## Searching among films that contain lead for a chosen electron affinity

The search covers 12 films that contain lead. The target is an electron affinity of 2.126 eV with a tolerance of 0.070 eV, and each candidate is calculated singly with PBE0@PBE in GPAW. The atomic positions and cell shapes had been optimised with PBE in advance. Earlier calculations give the band gap of each candidate. The values are listed below.

\begin{tabular}{lrrr}
\hline
candidate & crystal structure & film & band gap (eV) \\
\hline
Pb2SeS(11-20) & R-3m & 10.8 Å & 1.243 \\
Pb5TeS4(100) & C2/m & 12.4 Å & 1.968 \\
Cs2PbCl6(111) & Fm-3m & 18.8 Å & 3.357 \\
Sr3Ge2PbCl12(11-20) & – & 8 Å, Ge at the surface & 5.303 \\
MgPbSeS(11-20) & R3m & 8.1 Å & 3.325 \\
Ca2PbF6(10-10) & P-3m1 & 3.5 Å & 6.256 \\
SnPbSeS(11-20) & R3m & 8.5 Å & 2.195 \\
Sr3Ca2PbCl12(11-20) & – & 8 Å, Ca at the surface & 6.045 \\
SnPb2SeS2(010) & Cm & 6.4 Å & 1.746 \\
SnPbSe2(100) & P4/nmm & 4.3 Å & 2.536 \\
PbSe(001) & rock salt & 12.4 Å & 2.026 \\
Ge2PbTe3(11-20) & – & 13 Å, Pb at the surface & 1.471 \\
\hline
\end{tabular}

Earlier results for films that contain lead show that the band gap and the electron affinity mostly move in opposite directions. This trend guides the choice of candidates.

First, Cs2PbCl6(111) is examined. Its electron affinity is 5.032 eV. The result is above the target. Moving to a larger band gap leads to Sr3Ca2PbCl12(11-20), whose band gap is 6.045 eV. The calculation gives 1.448 eV. Drawing a straight line through the two latest results gives a band gap of roughly 5.537 eV. Among those left, Sr3Ge2PbCl12(11-20) lies nearest, at 5.303 eV. It yields 2.411 eV. The search ends without a match. The results so far and the rule that guided the search put the band gap of the wanted crystal between 5.303 eV and 6.045 eV. None of the untried candidates falls in that range. The closest result was that of Sr3Ge2PbCl12(11-20), at 2.411 eV.